## Which of the crystals of three elements has the band gap I want?

Among 11 crystals of three elements I want to find one with a band gap of 3.84 eV, within 0.20 eV. The band gap is computed with PBE0 in VASP for one candidate after another. The crystal structures had been relaxed beforehand with a different method, PBEsol.

For every candidate the mean atomic mass is known in advance, as the following table shows.

```
candidate         structure  mean atomic mass (u)
Ba4GeBr4              P-43m                 104.6
Y3ScO6                   R3                  40.8
PbTiO3               I4/mcm                  60.6
SrTiO3                 P4mm                  36.7
SrSnO3     cubic perovskite                  50.9
Cd3Se2S               I-4m2                  87.9
Sn4Se7S                  P1                  88.3
Mg3Hf2O7             Cmc2_1                  45.2
LaNbO4                P-4m2                  49.3
Ni3TeO6                  R3                  40.0
ZnHgO2                 P3m1                  74.5
```

Earlier results for crystals of three elements show that those with a higher mean atomic mass mostly have a smaller band gap. I use this to guide my choice.

1. For Cd3Se2S, the first candidate, I find 2.34 eV.
2. Since the value lies below the target, I choose a crystal with a lower mean atomic mass. This is ZnHgO2 (74.5 u), which gives 0.64 eV.
3. This goes against the rule of thumb: ZnHgO2 takes me further from the target. So the mean atomic mass is not the whole story, and I keep going. Since the value lies below the target, I choose a crystal with a lower mean atomic mass. This is SrTiO3 (36.7 u), which gives 4.04 eV.

This is close enough to the target of 3.84 eV, so I stop here with this crystal after three runs.